**Search for a formation energy target among crystals of three elements**

Target: formation energy = −3.70 eV/atom ± 0.08 eV/atom. Candidates: 12 crystals of three elements. Method: LDA in SIESTA, one candidate per run. Earlier calculations give the following values of mean nearest-neighbour distance for the candidates.

```
candidate                  mean nearest-neighbour distance (Å)
YAlO3 (R-3)                                              1.953
Al4GaSb5 (Imm2)                                          2.644
CdCoSe2 (R3m)                                            2.379
ZnAgF3 (cubic perovskite)                                2.120
AlTlSb2 (P-4m2)                                          2.717
Ni3PdGe4 (Pm)                                            2.349
MgSnO2 (P2_1/m)                                          2.032
CoPdGe2 (P2_1)                                           2.392
Zr2SiGe (Pmmm)                                           2.720
Mg2SeS (P3m1)                                            2.473
TiNbRu2 (P4/mmm)                                         2.637
MgSnSb2 (R3m)                                            2.768
```

Earlier results for crystals of three elements show that those with a larger mean nearest-neighbour distance mostly have a higher formation energy. This guides the choice of the next candidate.

Starting with MgSnSb2, the calculated formation energy is −0.05 eV/atom.

Too high. Next: YAlO3, with a smaller mean nearest-neighbour distance (1.953 Å). Result: −3.66 eV/atom.

The tolerance is met, and this crystal is the one looked for. The search took two runs.